**Tuning the in-plane stress of ReWMo2Se8 (Pmm2) by biaxial strain in the (010) plane**

This section determines the biaxial strain in the (010) plane for which the in-plane stress of ReWMo2Se8 (Pmm2) is -4.3 GPa within 0.4 GPa. All runs use PBE+D3(BJ) in VASP. Runs are available at -2, -1, +1 and +2 % and at no intermediate or further settings.

Starting at -1 %, the calculated value is -2.0 GPa. Because more stretching needs more tensile stress, a value that is too high indicates which side to search. The next setting was -2 %, and the result was -4.2 GPa. At -2 %, the result of -4.2 GPa meets the target of -4.3 GPa. In total two runs were needed.